### Finding the pressure that gives Ge5Sn3 (P3m1) a wanted density

At which pressure does the density of Ge5Sn3 (P3m1) reach 5.40 g/cm³, within 0.02 g/cm³? To answer this, calculations with PBE in GPAW 26.7.0 are run at several settings. The calculations, however, can only be carried out at 0, 0.5, 1 and 2 GPa, and at no other settings.

We begin at 0 GPa, where the calculation yields 5.25 g/cm³. The result up to this point is too low. It is known that pressure raises the density, so the setting has to be shifted accordingly, and with 0.5 GPa the calculation gives 5.31 g/cm³. The linear estimate based on the two most recent runs is about 1.25 GPa. Since 1 GPa is the nearest setting available, we calculate there and find 5.36 g/cm³. That step was in the right direction but too small, and a run further along at 2 GPa yields 5.46 g/cm³. Although the target of 5.40 g/cm³ lies between the results for 1 GPa and 2 GPa, which are neighbours among the available settings, neither result is within the tolerance, so no setting meets the requirement. The nearest is 1 GPa, giving 5.36 g/cm³. Interpolating linearly between the two suggests that the target would be reached at roughly 1.40 GPa.

For reference, every run discussed so far is collected in the following table, in the order in which it was carried out.

```
pressure (GPa)  density (g/cm³)
0                          5.25
0.5                        5.31
1                          5.36
2                          5.46
```